The question is which biaxial strain in the (001) plane brings the density of ZrTiWSi6 (P2) to 6.39 g/cm³, within 0.01 g/cm³. It is answered with PET-OMAD-S in UPET. The data set covers -1.5, -0.75, 0, +0.75 and +1.5 % and no other settings.

The first run, at 0 %, gives 6.31 g/cm³.

So far the result is too low. We know that stretching a crystal usually lowers its density. This points to −0.75 %, which gives 6.39 g/cm³.

The result is within the tolerance, so no further run is needed.